Search over biaxial strain in the (001) plane for a target density in LaC2 (I4/mmm)

At which biaxial strain in the (001) plane does the density of LaC2 (I4/mmm) reach 5.071 g/cm³, within 0.010 g/cm³? Calculations with SevenNet-0 in SevenNet 0.13.0 answer this. Sampling is restricted to -1, 0, +1 and +2 %, with nothing in between.

First run: 0 %, giving 5.266 g/cm³. So far the result is too high. Because stretching a crystal usually lowers its density, the search turns to +2 %. The run there gives 5.077 g/cm³. The target of 5.071 g/cm³ is met within the tolerance, and the search is complete after two runs.